### Searching among crystals of space group P4/mmm for a chosen formation energy

Here we search among 14 crystals of space group P4/mmm for a crystal with a formation energy of -1.7926 eV/atom, give or take 0.1000 eV/atom. Each candidate is calculated separately with r2SCAN in VASP. We can draw on earlier calculations here, since they give the mean nearest-neighbour distance of every candidate. The table that follows summarizes them.

```json
[
  {"candidate": "LuInN2", "mean nearest-neighbour distance (Å)": 2.3576},
  {"candidate": "Re3MoO12", "mean nearest-neighbour distance (Å)": 1.8761},
  {"candidate": "Rb2LuTlCl6", "mean nearest-neighbour distance (Å)": 2.8382},
  {"candidate": "Pb4TeSe2S", "mean nearest-neighbour distance (Å)": 3.0316},
  {"candidate": "MnFePd6", "mean nearest-neighbour distance (Å)": 2.7245},
  {"candidate": "Ba2ScNbO6", "mean nearest-neighbour distance (Å)": 2.1730},
  {"candidate": "HfZnBi", "mean nearest-neighbour distance (Å)": 3.0440},
  {"candidate": "VInPb2O6", "mean nearest-neighbour distance (Å)": 2.1045},
  {"candidate": "Ti2TaNbRu4", "mean nearest-neighbour distance (Å)": 2.6960},
  {"candidate": "TiNb3CN3", "mean nearest-neighbour distance (Å)": 2.1960},
  {"candidate": "In2Ag3Sn", "mean nearest-neighbour distance (Å)": 3.0512},
  {"candidate": "TaAl5CuMo", "mean nearest-neighbour distance (Å)": 2.6773},
  {"candidate": "LaTiSO2", "mean nearest-neighbour distance (Å)": 2.2378},
  {"candidate": "LuPb2AsSe6", "mean nearest-neighbour distance (Å)": 2.7295}
]
```

A helpful pattern comes from earlier results for crystals of space group P4/mmm: when the mean nearest-neighbour distance is larger, the formation energy is mostly higher too. We use this to decide where to look.

Our first choice is Pb4TeSe2S. Its formation energy turns out to be -0.6062 eV/atom. The result is too high. Following our rule, we turn to TaAl5CuMo, which has a smaller mean nearest-neighbour distance of 2.6773 Å, and obtain -0.2733 eV/atom. The rule of thumb did not work for TaAl5CuMo, whose result lies further from the target. The mean nearest-neighbour distance is evidently not the whole story, and we keep searching. Since the result is too high, the next candidate should have a smaller mean nearest-neighbour distance. VInPb2O6, at 2.1045 Å, gives -1.7322 eV/atom. With this result we have found the crystal we were after, and no further calculations are needed. In total, the search for -1.7926 eV/atom took three runs.